For Ta2N (P-31m), we are looking for the biaxial strain in the (0001) plane that gives a density of 15.442 g/cm³ within 0.020 g/cm³. Each run is a PET-OMat-S calculation in UPET. Runs are only possible at -1.5, -0.75, 0, +0.75 and +1.5 %.

First up is the run at -0.75 %, which gives 15.544 g/cm³. So far the result is too high. Since stretching a crystal usually lowers its density, we moved to +0.75 % next, and that gave 15.321 g/cm³. The linear estimate from the two most recent runs is about -0.06 %, so we went to the nearest available setting, 0 %. That gives 15.430 g/cm³. We are now within the tolerance of the target, so no further runs are needed. In total the search took three runs.